The aim is to identify which of 12 crystals of space group P3m1 has a minimum direct gap of 1.07 eV, to within 0.10 eV. The minimum direct gap is calculated with LDA (VWN) in FLEUR MaX-R8.1, one candidate at a time. Structural relaxation had been carried out beforehand with PBEsol, and the resulting structures were used without further change.

For all candidates, the mean atomic mass is known in advance and is given below.

```
candidate   mean atomic mass (u)
Zn5PbS6                       61
AlInAsP                       62
ZnBeS2                        35
Ga2AsP                        61
GaAlN2                        31
MgZnO2                        30
GaAlP2                        40
ZnHgS2                        83
MgZn2Cd3S6                    57
ZnCd2HgS4                     77
Li2ICl                        44
GaAlAs2                       62
```

For crystals of space group P3m1, previous results suggest that the mean atomic mass and the minimum direct gap tend to move in opposite directions: those with a higher mean atomic mass mostly have a smaller minimum direct gap. This serves as a guide in the present search.

Starting with MgZn2Cd3S6, the calculated minimum direct gap is 1.24 eV. Since the result exceeds the target, the next candidate is chosen with a higher mean atomic mass. This is Zn5PbS6, with a mean atomic mass of 61 u, and its calculation yields 1.09 eV. This crystal is therefore the one that was sought, and the search ends after two runs.